**Finding a crystal with a set substitution energy among zirconium-doped crystals**

My aim is a crystal among 9 zirconium-doped crystals with a substitution energy of -0.83 eV, give or take 0.10 eV. I run MACE-MPA-0+D3(BJ) calculations in MACE 0.3.16 for one candidate after another. Here are the known values of the distance to the site's neighbours for the candidates, taken from earlier calculations.

\begin{tabular}{lrrr}
\hline
candidate & crystal structure & defect & mean distance to neighbours (Å) \\
\hline
Al3InO6 & R3 & Zr-doped, cell of 40 atoms & 2.11 \\
Ti4Pt4SiGe3 & Amm2 & Zr-doped, cell of 24 atoms & 2.63 \\
Y2Sc3In2N7 & Imm2 & Zr-doped, cell of 28 atoms & 2.27 \\
Hf2Se3S & P3m1 & Zr-doped, cell of 24 atoms & 2.68 \\
YPtSb & half-Heusler & Zr-doped, cell of 24 atoms & 2.70 \\
AlGaInN3 & Cm & Zr-doped, cell of 36 atoms & 2.06 \\
HfSeS & P-3m1 & Zr-doped, cell of 36 atoms & 2.67 \\
AlIn3O6 & R3 & Zr-doped, cell of 40 atoms & 2.11 \\
In5AgSe4S4 & P-42m & Zr-doped, cell of 28 atoms & 2.50 \\
\hline
\end{tabular}

For zirconium-doped crystals, the substitution energy is mostly higher where the distance to the site's neighbours is larger, according to earlier results. This guided my choice. I started with Zr-doped HfSeS. Its substitution energy comes out as 0.08 eV. The value is above the target. I therefore chose Zr-doped In5AgSe4S4, with its smaller distance to the site's neighbours of 2.50 Å, and got -1.50 eV. From a linear estimate over the last two runs, the distance to the site's neighbours should be about 2.57 Å. The closest remaining candidate is Zr-doped Ti4Pt4SiGe3 at 2.63 Å, which gives -0.33 eV. At this stage I have no further candidate to try. According to my results and the rule behind the search, the distance to the site's neighbours of the wanted crystal should be between 2.50 Å and 2.63 Å, and none of the untried crystals lies there. The closest I reached was -0.33 eV, for Zr-doped Ti4Pt4SiGe3.